We calculate the band gap of NaLuTi2O6 (Amm2) with PBE in the unnamed code at several values of the pressure, and stop when it reaches 2.40 eV within 0.01 eV. We restrict the search to 0, 2.5, 5 and 7.5 GPa, since the setup allows runs at these settings only.

The first result is 2.48 eV, at 2.5 GPa. We are above the target, but one result cannot show the direction. A second run at 0 GPa gives 2.53 eV. A straight line through the last two runs reaches the target at about 6.5 GPa. The nearest available setting is 7.5 GPa, and it gives 2.40 eV. This lies within the tolerance, and the search closes after three runs.